**Matching a target net spin moment per atom within a set of crystals of space group R3**

This search examines 13 crystals of space group R3 for a net spin moment per atom of 0.46 μB, with a tolerance of 0.02 μB. Each candidate is calculated individually with PBE, using VASP. The calculations were performed on structures that had been relaxed with PBEsol beforehand. Values of the density of states near the Fermi level from earlier calculations are listed below for all candidates.

| candidate | DOS within 0.2 eV of the Fermi level (states/eV per atom) |
|---|---|
| CrFe3Si4 | 0.69 |
| TiFe2BiO6 | 0.74 |
| TiNiBi2Te6 | 0.54 |
| Cr2AlCuTe6 | 0.50 |
| Cr2GaCuSe6 | 0.34 |
| NbCr2AlS6 | 0.30 |
| NbCr2AlSe6 | 0.30 |
| NbCr2AlTe6 | 0.42 |
| CrIr3Si4 | 0.65 |
| Cr2AlCuSe6 | 0.55 |
| CrCo3Si4 | 0.85 |
| GaFe2BiO6 | 0.49 |
| Cr2InCuSe6 | 0.40 |

For crystals of space group R3, earlier results indicate that the net spin moment per atom is mostly smaller where the density of states near the Fermi level is higher. This trend is used to choose the next candidate. Cr2AlCuTe6 is calculated first. Its net spin moment per atom is 0.51 μB. The value is above the target. A higher density of states near the Fermi level is therefore sought, and Cr2AlCuSe6 (0.55 states/eV per atom) is calculated next, giving 0.47 μB. The search among the crystals is therefore complete, with this crystal meeting the target of 0.46 μB.